Among 12 crystals that contain silver, a crystal with a density of 10.38 g/cm³ is sought, with a tolerance of 0.30 g/cm³. Each candidate is calculated in turn, using LDA in VASP 6.6.1. The following table lists the mean atomic mass, which is known for every candidate.

| candidate | mean atomic mass (u) |
|---|---|
| AgRh (WC type) | 105.39 |
| AgAu (R-3m) | 152.42 |
| RbAg3 (Cu3Au type) | 102.27 |
| ZnAg3 (Cu3Au type) | 97.25 |
| La3Ag (ReO3 type) | 131.15 |
| AgCl (rock salt) | 71.66 |
| AgCl (Cmcm) | 71.66 |
| ScAg3 (Fm-3m) | 92.14 |
| In5AgSe8 (P-42m) | 93.84 |
| AgBr (rock salt) | 93.89 |
| LaAg (CsCl type) | 123.39 |
| Na2Ag (P6/mmm) | 51.28 |

Among crystals that contain silver, a higher mean atomic mass mostly goes with a higher density, as earlier results show. The search uses this to choose the next candidate.

The first candidate, AgCl (rock salt), gives 6.20 g/cm³.

Being below the target, this calls for a candidate with a higher mean atomic mass. AgRh, at 105.39 u, gives 11.97 g/cm³.

Line through the last two results: mean atomic mass ≈ 96.10 u. Nearest candidate left is ZnAg3 at 97.25 u. It gives 10.51 g/cm³.

This crystal is therefore the one that was sought.